## Adjustment of the strain along [110] under uniaxial stress for a chosen volume per atom of CsAu (CsCl type)

I searched for the strain along [110] under uniaxial stress at which the calculated volume per atom of CsAu (CsCl type) equals 42.85 Å³ within 0.04 Å³. All runs used PBE in CP2K 2026.2. I could run the calculations only at the following settings: -2, -1, 0, +1 and +2 %.

At +2 %, the first calculation yielded 43.29 Å³.

The last result was too high, and because stretching a crystal usually gives it more volume, the following run used 0 %. It returned 42.83 Å³.

With this value inside the tolerance, I ended the search, having made two runs.

An interpolation between the runs places the exact value of 42.85 Å³ at about +0.09 %.